This search looked for the strain along [110] under uniaxial stress that gave Zr2SiGeO8 (I-4) a transverse strain of 0.36 %, within 0.08 %. The transverse strain was calculated with PW91, using SIESTA. We were able to run the calculations at -2.4, -1.2, +1.2 and +2.4 % and at no other settings.

The first run, at +1.2 %, gave -0.41 %. At this point the value was too low. From physics, a crystal that is stretched in one direction usually shrinks across it. Following this, -2.4 % was run next and gave 0.79 %.

The last two runs, joined by a straight line, pointed to about -1.1 %. Since the nearest available setting was -1.2 %, the run was made there. It gave 0.38 %. This met the target of 0.36 % within the tolerance, so the search was complete.